At which pressure does the lattice parameter a of ZrO2 (fluorite) reach 5.071 Å, within 0.004 Å? Calculations with r2SCAN+rVV10 in VASP answer this. The calculations are limited to 0, 3, 6 and 9 GPa.

The first run, at 0 GPa, gives 5.081 Å. Because pressure usually shortens the lattice parameters, a result that is too high points to 6 GPa. That run gives 5.044 Å. A straight line through the last two runs reaches the target near 1.6 GPa. The nearest available setting, 3 GPa, gives 5.062 Å. Neither 0 GPa nor 3 GPa, which are neighbours among the available settings, gives a result within tolerance, although 5.071 Å lies between the two. The nearest result is 5.062 Å, from 3 GPa. Interpolating linearly gives about 1.6 GPa.